The aim is to find which of 15 crystals of space group P3m1 has a transverse speed of sound of 3.22 km/s, within 0.10 km/s. The transverse speed of sound is calculated for one candidate at a time with PET-MAD-S 1.6 in UPET 0.3.1. Earlier calculations provide the volume per atom of each candidate, as listed below.

```
candidate,volume per atom (Å³)
BeCdTeSe,25.7
CuAuPdSn2,18.9
Zn4TeSe2S,23.4
TiNbB,14.4
CdHg2Se3,29.5
InHgPt,22.3
CdSiSb2,31.1
Na2LiBr2Cl,22.9
ZrHfVN3,10.8
BaCd2TeC,26.0
Cd4TeSeS2,28.5
Nb2WCN2,10.8
ZrHf3Nb2N6,11.5
InBSbP,21.7
AlWC2,12.5
```

For crystals of space group P3m1, earlier results show that a larger volume per atom mostly goes with a lower transverse speed of sound, and the choice of candidates followed this trend. The first calculation, for CdSiSb2, gives 1.66 km/s. The value lies below the target. The next candidate, CuAuPdSn2, has a smaller volume per atom of 18.9 Å³ and gives 1.34 km/s. CuAuPdSn2 moves the result away from the target instead of closer, so other factors besides the volume per atom matter. The search goes on. Since the value is too low, the next candidate is Nb2WCN2, with a smaller volume per atom of 10.8 Å³. Its result is 4.37 km/s. A straight line through the last two results puts the target at a volume per atom of about 13.9 Å³. Of the remaining candidates, TiNbB comes nearest (14.4 Å³), and it gives 3.22 km/s. This is within the tolerance, and the search ended after four runs with this crystal.